**Tuning the volume per atom of MgZn2CdO4 (P3m1) by changing the biaxial strain in the (11-20) plane**

Suppose we need the volume per atom of MgZn2CdO4 (P3m1) to be 12.99 Å³, to within 0.02 Å³. At which biaxial strain in the (11-20) plane does that happen? Calculations with PBEsol in VASP 6.6.1 can tell us. Before you choose, check which settings are available. The calculations exist only for -1, 0, +1 and +2 %.

As a first run, we take -1 %. This gives 12.78 Å³.

So far the value is too low. Since stretching a crystal usually gives it more volume, the next setting should lie on the side this points to, so we try +1 %. It gives 12.99 Å³. Here the result matches the target of 12.99 Å³ within the tolerance, and the search ends.